Exercise: a search through crystals that contain hafnium for a chosen minimum direct gap

We have 15 crystals that contain hafnium and want the one with a minimum direct gap of 1.2 eV, allowing 0.2 eV. The minimum direct gap is calculated with PBEsol in VASP 6.6.1 for one candidate at a time. We start from the formation energy of each candidate, which earlier calculations provide. The values are collected below.

```
candidate              formation energy (eV/atom)
ZrHfSi2Se8 (I-4m2)                         -0.746
BaSc2HfO6 (P4/mmm)                         -2.983
Hf3TiO8 (C222)                             -3.512
Hf2N2O (P2_1/m)                            -2.311
Zr2HfTiO8 (Cmm2)                           -3.422
Ca2ZrHfO6 (I4/m)                           -3.406
ZrHf2SiO8 (Cmm2)                           -3.294
MgHfO3 (C2/m)                              -3.241
Zr2HfTiSe8 (I-42m)                         -1.027
HfTiPb3O7 (I4mm)                           -2.242
HfRhBi (half-Heusler)                      -0.664
HfGeO4 (P2_1/c)                            -2.642
SrHf2PbO6 (Amm2)                           -3.080
ZrHfSi2O8 (I-4m2)                          -3.291
Hf2NiPtGe2 (R3m)                           -0.881
```

We pick candidates with one trend in mind. In earlier results for crystals that contain hafnium, a higher formation energy mostly came with a smaller minimum direct gap. First we calculate MgHfO3 and obtain 4.4 eV. That is too high, so the next candidate should have a higher formation energy: Hf2NiPtGe2, with -0.881 eV/atom. It gives 1.3 eV. We are within the tolerance now, so the search stops here with this crystal after two runs.